The task is to find, among 10 crystals that contain oxygen, one whose mean nearest-neighbour distance is 1.978 Å within 0.010 Å. Candidates are calculated one by one with PBEsol, using VASP. As a guide, the known mean atomic mass of each candidate is collected in the table that follows.

<table>
<tr><th>candidate</th><th>mean atomic mass (u)</th></tr>
<tr><td>LaAgW2O8 (C2/m)</td><td>62</td></tr>
<tr><td>Zn4GaCuO6 (P2/m)</td><td>41</td></tr>
<tr><td>Al2O3 (Cmcm)</td><td>20</td></tr>
<tr><td>HfTiO4 (I-4m2)</td><td>48</td></tr>
<tr><td>Ba2LaAg3O7 (Pmmm)</td><td>65</td></tr>
<tr><td>MgZnO2 (R3m)</td><td>30</td></tr>
<tr><td>CsClO3 (Pnma)</td><td>43</td></tr>
<tr><td>Ba2Ni2S2OF2 (I4/mmm)</td><td>57</td></tr>
<tr><td>Sr2ZrHfO6 (P4/mmm)</td><td>54</td></tr>
<tr><td>KLaRuSnO6 (F-43m)</td><td>49</td></tr>
</table>

In the search that follows, one guide is the trend seen earlier for crystals that contain oxygen: where the mean atomic mass is higher, the mean nearest-neighbour distance is mostly larger as well.

1. For Ba2LaAg3O7, the first candidate, the calculation gives 2.206 Å.
2. With the last value too high, HfTiO4 is taken next, as its mean atomic mass (48 u) is lower. The calculation yields 1.978 Å.

That matches the target of 1.978 Å within the tolerance, so this is the crystal that was looked for.